## Adjusting the share of Ni replaced by Cu until In2NiAgAu (P3m1) has the wanted density

I search for the share of Ni replaced by Cu that gives In2NiAgAu (P3m1) a density of 10.61 g/cm³, within 0.01 g/cm³. The runs use PBEsol in VASP. The available runs cover 0, 33.3, 66.7 and 100 %, with nothing in between.

I start at 100 % and get 10.42 g/cm³. A value below the target came from the very first run, which used an extreme setting. Only the settings on the opposite side are left, and 66.7 % is tried next, giving 10.47 g/cm³. That is the right direction, but not yet far enough. At 33.3 %, further on, I get 10.53 g/cm³. Since the last step goes the right way without getting there, I try 0 %, further on, and get 10.61 g/cm³. So 0 % does it, with 10.61 g/cm³, after four runs.